## A survey of crystals of three elements in pursuit of a target volume per atom

Among 16 crystals of three elements, the search is for a crystal with a volume per atom of 31.0 Å³, allowing 0.8 Å³. Each candidate's volume per atom is computed in turn with r2SCAN in VASP. For each candidate, the mean atomic mass is available in advance, as shown here.

| candidate | structure | mean atomic mass (u) |
|---|---|---|
| WMoO6 | C2/m | 46.97 |
| Sc2SnTe4 | I-4m2 | 102.72 |
| CsBiF4 | R-3m | 69.65 |
| VW3Si8 | Immm | 68.93 |
| MgZn2Se3 | P-3m1 | 65.33 |
| Al9Co4Ni2 | R3 | 39.73 |
| TiSi3O8 | Fmm2 | 21.68 |
| CsGeI3 | cubic perovskite | 117.25 |
| Mg3Zn3P4 | P-43m | 39.30 |
| AuBiSe2 | R-3m | 140.97 |
| AlInAs2 | Pmn2_1 | 72.91 |
| Sr2AlPd2 | Fdd2 | 83.01 |
| InPbTe2 | P4/mmm | 144.31 |
| Ta2W2Mo | Cm | 165.11 |
| BaTiO3 | Amm2 | 46.64 |
| Hf4Ti3N7 | C2/m | 68.26 |

In crystals of three elements, as earlier calculations show, a higher mean atomic mass mostly coincides with a larger volume per atom. The search takes this tendency as its guide. Beginning with Al9Co4Ni2, the volume per atom is found to be 13.4 Å³. The last result lies below the target, which points to a crystal with a higher mean atomic mass. CsGeI3, at 117.25 u, produces 41.7 Å³. The target should lie near a mean atomic mass of 87.94 u, by a straight line through the last two results. Sr2AlPd2 has 83.01 u, the nearest value left. The calculation gives 24.7 Å³. Linear estimation gives a mean atomic mass of about 95.70 u for the target. Among the candidates left, Sc2SnTe4 lies nearest at 102.72 u, and its result is 31.3 Å³. This crystal is therefore the one sought, and the search ends here.